For Ir3RuO8 (Immm), the aim is to find the biaxial strain in the (100) plane at which the density comes to 10.41 g/cm³, within 0.02 g/cm³, using vdW-DF calculations in SIESTA. Only the settings -3, -2, -1 and 0 % were available for the runs.

With 0 % as the first setting, the result is 9.97 g/cm³. It is known that stretching a crystal usually lowers its density. With the present value too low, the next run therefore uses -1 %, which yields 10.11 g/cm³.

From a straight line through the last two points, about -3.1 % should reach the target. Running at the nearest setting, -3 %, gives 10.40 g/cm³. Since this result is close enough to the target of 10.41 g/cm³, the search ends.